## Finding the pressure that gives ScAl3 (Cu3Au type) a chosen mean nearest-neighbour distance

Which pressure gives ScAl3 (Cu3Au type) a mean nearest-neighbour distance of 2.81 Å, within 0.01 Å? We find out by calculation with PBE in GPAW. Only the settings 0, 5, 10, 15 and 20 GPa are open to us.

The search starts at 0 GPa, which gives 2.90 Å.

At this point the value is too high. A known fact helps here: pressure usually brings the atoms closer together. It points the search toward 5 GPa. The value for 5 GPa is 2.85 Å.

The last two runs define a straight line. That line hits the target at roughly 9.0 GPa. The run at 10 GPa, the nearest setting, gives 2.81 Å.

That result is close enough to the target of 2.81 Å. The search stops here.

All runs so far are collected below in the order in which they were carried out.

```
pressure (GPa)  mean nearest-neighbour distance (Å)
0                                              2.90
5                                              2.85
10                                             2.81
```